**In2S3 (R-3c): reaching a target minimum direct gap by varying the biaxial strain in the (11-20) plane**

The aim is a minimum direct gap of 0.551 eV for In2S3 (R-3c), within 0.020 eV, by changing the biaxial strain in the (11-20) plane. Each setting was calculated with PBEsol, using GPAW 26.7.0. One thing to be aware of is that the setting cannot be varied freely. Runs are possible at -1.5, 0, +1.5 and +3 % and at no other values.

I started at 0 %, which gives 0.717 eV.

This is above the target. With only one point it is not clear in which direction to move, so I tried +1.5 % next, which gives 0.550 eV. Since this is within the tolerance, the search is finished, with two runs in total.